## Screening crystals of space group P4mm for a target formation energy

Here we search for a formation energy of -0.57 eV/atom, within 0.08 eV/atom, among 8 crystals of space group P4mm. Candidates are calculated one at a time with PBE in CP2K 2026.2.

We already know the mean atomic mass of all candidates. They are listed below.

```
candidate   mean atomic mass (u)
BaSrWMoO6                   60.1
CaZrO3                      35.9
NbAlCoRh                    70.4
ZrHf2MoN4                   75.0
BaZrNbPbO6                  62.5
Pd3PtSi4                    78.3
Ta3VS10                     65.3
Zr2Ge2PCl                   65.7
```

Earlier results tell us something useful here: among crystals of space group P4mm, the formation energy is mostly higher when the mean atomic mass is higher. The choice of candidates follows this trend.

We start with Zr2Ge2PCl. Its formation energy is -0.88 eV/atom.

We need a higher result, which points to a higher mean atomic mass. NbAlCoRh, with 70.4 u, gives -0.55 eV/atom.

That meets the target of -0.57 eV/atom within the tolerance, so this is the crystal we wanted.